Given 14 crystals that contain selenium, we look for one whose density equals 7.7 g/cm³ within 0.2 g/cm³, calculating candidates one by one with PBE+D4 in CP2K 2026.2.

Each candidate's mean atomic mass, known in advance, is given below.

```
candidate	mean atomic mass (u)
CdSe (WC type)	95.69
ZnIn2Se4 (spinel)	87.27
CuSe (zinc blende)	71.26
MgZnSe2 (Cm)	61.91
ZnCdSe2 (R3m)	83.93
Al4TeSe2S (P3m1)	53.19
BaSe (rock salt)	108.15
Sb2Te2Se (R-3m)	115.54
Cd4SeS3 (P-43m)	78.10
BiSb3Se2S4 (Cm)	86.04
Bi2SeO2 (I4/mmm)	105.79
Hg4TeSe3 (P-43m)	145.86
Al2SeS (R3m)	41.25
Zn2CdSe3 (I-4m2)	80.01
```

In earlier results for crystals that contain selenium, crystals with a higher mean atomic mass mostly have a higher density. This rule, which applies to crystals that contain selenium, directs the search.

The first run concerns BiSb3Se2S4 and gives 5.7 g/cm³. This is too low, so a crystal with a higher mean atomic mass is tried next: Sb2Te2Se, whose mean atomic mass is 115.54 u. It gives 6.4 g/cm³. The result is below target, so a higher mean atomic mass is called for. Hg4TeSe3 has 145.86 u and comes out at 7.8 g/cm³. Since this agrees with the target 7.7 g/cm³, the crystal sought has been found.